## Biaxial strain in the (0001) plane and the strain normal to the plane of ZnS (P6_3mc)

At which biaxial strain in the (0001) plane does the strain normal to the plane of ZnS (P6_3mc) reach 1.0 %, within 0.1 %? Calculations with MACE-MPA-0 in MACE answer this. The available settings are -1.6, -0.8, +0.8 and +1.6 %. No others can be used.

We start at +1.6 %. The result is -0.9 %.

The value so far is too low. It is known that a crystal that is stretched in a plane usually gets thinner across it. The next run therefore used +0.8 % and gave -0.5 %.

A straight line through the last two runs reaches the target at about -2.20 %. The nearest available setting is -1.6 %. It gives 1.0 %.

The value falls within the tolerance. The search took three runs in all.